Among 11 cerium-doped crystals, the search looks for one with a change in volume per atom of 6.23 % (within 0.30 %). Each candidate is calculated separately with PET-OMat-S in UPET 0.3.1.

For each candidate, the distance to the site's neighbours is already known from previous calculations. These values are listed below.

```
candidate   crystal structure                      defect  mean distance to neighbours (Å)
Cs2LiLuCl6              Fm-3m  Ce-doped, cell of 40 atoms                            2.740
LaAuPb                 P6_3mc  Ce-doped, cell of 24 atoms                            3.530
SrTiO3       cubic perovskite  Ce-doped, cell of 40 atoms                            2.139
Sn3N4                   Fd-3m  Ce-doped, cell of 28 atoms                            2.331
MoN                  P6_3/mmc  Ce-doped, cell of 32 atoms                            2.363
La2O3                   P-3m1  Ce-doped, cell of 30 atoms                            2.474
HfN                 rock salt  Ce-doped, cell of 32 atoms                            2.385
Al2O3                     R-3  Ce-doped, cell of 40 atoms                            2.246
Si2GeN4                    Pm  Ce-doped, cell of 28 atoms                            2.136
Si3N4                  P6_3/m  Ce-doped, cell of 28 atoms                            2.134
CaF2                 fluorite  Ce-doped, cell of 24 atoms                            2.474
```

Among cerium-doped crystals, earlier results suggest that the change in volume per atom mostly falls as the distance to the site's neighbours rises. The search uses this to choose the next candidate. The search begins with Ce-doped Cs2LiLuCl6, which gives 1.99 %. The last result is too low, so a crystal with a smaller distance to the site's neighbours is next: Ce-doped Si3N4, whose distance to the site's neighbours is 2.134 Å. It gives 6.64 %. A linear estimate from the last two results places the target near a distance to the site's neighbours of 2.187 Å. The closest remaining candidate is Ce-doped SrTiO3, at 2.139 Å. It gives 5.16 %. That is below the target. The next candidate therefore has a smaller distance to the site's neighbours: Ce-doped Si2GeN4, at 2.136 Å, which gives 6.09 %. With this result the search is complete. It took four runs in total.